Screening crystals of space group P2_1/c for a target band gap

The target was a band gap of 2.2 eV, within 0.1 eV. The candidates were 9 crystals of space group P2_1/c. I calculated one at a time, with HSE06@PBE in GPAW 26.7.0. All crystal structures come from an earlier relaxation with PBE+D3(BJ).

Each candidate's mean atomic mass was already available:

\begin{tabular}{lr}
\hline
candidate & mean atomic mass (u) \\
\hline
AsPS3 & 40.42 \\
AlH3O3 & 11.14 \\
As2S3 & 49.20 \\
SbOF & 52.25 \\
P2S3 & 31.63 \\
Sn5O6 & 62.69 \\
ZrS2 & 51.78 \\
ZrSe2 & 83.06 \\
InH3O3 & 23.69 \\
\hline
\end{tabular}

Among crystals of space group P2_1/c, a higher mean atomic mass mostly goes with a smaller band gap. That guides the choice here.

The first run was for AlH3O3. It gave a band gap of 7.5 eV. The value was too high, so the next candidate needed a higher mean atomic mass. Sn5O6 has 62.69 u. Its result was 2.2 eV. That matches 2.2 eV within the tolerance. This is the one. It took two runs.